For CdSnO2 (P4/nmm), the pressure giving a density of 6.647 g/cm³, within 0.020 g/cm³, was sought. The runs used rVV10 in VASP 6.6.1. Runs were available for 0, 0.5, 1, 1.5 and 2 GPa, and only for these.

Starting at 1 GPa, the calculation returned 6.562 g/cm³. The result up to this point was too low, and pressure raises the density. The search accordingly moved to 2 GPa, where the value was 6.717 g/cm³. Taking a straight line through the previous two runs, the target lay at about 1.55 GPa. 1.5 GPa was the nearest setting available and gave 6.643 g/cm³. This was within the tolerance, and the search ended after three runs.